Target: a lattice parameter b of 4.3930 Å for AlInBiAs (R3m), with a tolerance of 0.0040 Å. We vary the share of As replaced by P and calculate each case with r2SCAN+rVV10 in the unnamed code. Any run has to use one of 0, 33.3, 66.7 and 100 %. Settings in between are not available.

We start at 33.3 % and get 4.3705 Å. That is too low. One run does not tell us which way to go, so we try 66.7 % next and get 4.3463 Å. Fit a straight line to the last two results and the target lands at roughly 2 %. At 0 %, the nearest setting, we get 4.3942 Å. The result matches 4.3930 Å within the tolerance, which ends the search after three runs.